The target is a mean nearest-neighbour distance of 2.9049 Å for SnPbSeS (R3m), within 0.0020 Å. To find the biaxial strain in the (0001) plane that gives it, runs with LDA in SIESTA 5.4.2 were made. Runs are restricted to -1.6, -0.8, 0, +0.8 and +1.6 %, and no intermediate settings can be computed.

At -1.6 %, the first run gives 2.8984 Å. Because stretching a crystal usually moves its atoms apart, a value that is too low calls for a move toward -0.8 %. The run there gives 2.9060 Å. The target of 2.9049 Å is met within the tolerance, and no further runs are needed.